# Which of the crystals of space group P-1 has the wanted band gap

The band gap of 12 crystals of space group P-1 is not yet known. One with 2.00 eV, within 0.10 eV, is wanted. They are calculated one at a time with PBE in Quantum ESPRESSO 7.5.

For each candidate, the mean nearest-neighbour distance is already known from earlier calculations. The values follow.

```
candidate,mean nearest-neighbour distance (Å)
Al2SiO5,1.734
MgZnO2,2.132
ZnCdPt2F12,1.990
Hf2SiSnO8,1.921
RuP4,2.225
YW6P4Cl4,2.487
Sr5Sb3O12,2.151
Li2BiSbF12,1.990
YAl10InN12,2.008
Hg2B2O5,1.515
HfSi2SnO8,1.833
Na4SiO4,1.966
```

Earlier results for crystals of space group P-1 show that a larger mean nearest-neighbour distance mostly goes with a smaller band gap. This guides the choice among the candidates.

The search starts with Sr5Sb3O12, whose band gap is 0.00 eV. The result is below the target, so a crystal with a smaller mean nearest-neighbour distance comes next. This is HfSi2SnO8, with 1.833 Å. Its result is 2.58 eV. A straight line through the last two results puts the target at a mean nearest-neighbour distance of about 1.904 Å. Of the candidates left, Hf2SiSnO8 is closest, at 1.921 Å. It gives 2.82 eV. Hf2SiSnO8 moved the result the wrong way despite its mean nearest-neighbour distance. The mean nearest-neighbour distance does not decide everything. The search continues. Being above the target, this result points to a larger mean nearest-neighbour distance. ZnCdPt2F12, with 1.990 Å, was therefore calculated next and gives 1.99 eV. This crystal matches the target. The search ends after four runs.